I looked for a crystal among 9 crystals that contain germanium with an effective electron mass of 0.48 mₑ within 0.02 mₑ, calculating one candidate at a time with RPBE in VASP 6.6.1. Previous calculations provide the band gap for all candidates, as follows:

| candidate | band gap (eV) |
|---|---|
| ZrHfTiGeO8 (I-4) | 3.142 |
| GeC (R-3m) | 0.602 |
| Si22GeSn (P1) | 0.582 |
| ZrHfGeSnO8 (I-4) | 3.141 |
| ZrHfSiGeO8 (I-4m2) | 4.402 |
| MgGeN2 (P2_1/c) | 2.136 |
| GeTe (rock salt) | 0.452 |
| ZrHfGe2O8 (I-4m2) | 3.804 |
| Ge2N2O (Cmc2_1) | 2.240 |

In earlier results for crystals that contain germanium, the effective electron mass was mostly larger where the band gap was larger. I took this as the guide for the search.

The search begins with ZrHfSiGeO8, whose effective electron mass is 0.63 mₑ. That is too high, so the next candidate has a smaller band gap: ZrHfGe2O8, at 3.804 eV. It gives 0.47 mₑ. So this crystal is the one that was wanted, and no further candidates need to be checked.